In this example we search 13 crystals that contain nickel for one with a mean nearest-neighbour distance of 1.9573 Å, within 0.0200 Å. Each candidate's mean nearest-neighbour distance is calculated in turn with PBE in the unnamed code.

The following table gives the mean atomic mass of each candidate. These values are already known.

| candidate | structure | mean atomic mass (u) |
|---|---|---|
| Ni3PtSi4 | Pm | 60 |
| Ni3RuSi8 | Pm-3m | 42 |
| Co3NiSi8 | I4/mmm | 38 |
| TaCo8NiW2 | Pmm2 | 90 |
| Mn2FeCo2Ni2Cu | P4mm | 58 |
| NiB | Cmcm | 35 |
| GaCd4Ni5 | P4/m | 81 |
| CoNiSi2 | Pmm2 | 43 |
| Co2NiMo | Pmm2 | 68 |
| NiCuRh | Fmm2 | 75 |
| In2Ni3Sb2 | Cm | 93 |
| LiNi3C | Pm-3m | 39 |
| InNi2As | Pmn2_1 | 77 |

For crystals that contain nickel, earlier results suggest that the mean nearest-neighbour distance is mostly larger where the mean atomic mass is higher. This is our guide in choosing the next candidate.

1. We begin with Ni3PtSi4, which gives a mean nearest-neighbour distance of 2.3219 Å.
2. That is too high, so we pick a crystal with a lower mean atomic mass: NiB, whose mean atomic mass is 35 u. It gives 1.9472 Å.

That falls within the tolerance, so the search among the crystals is complete.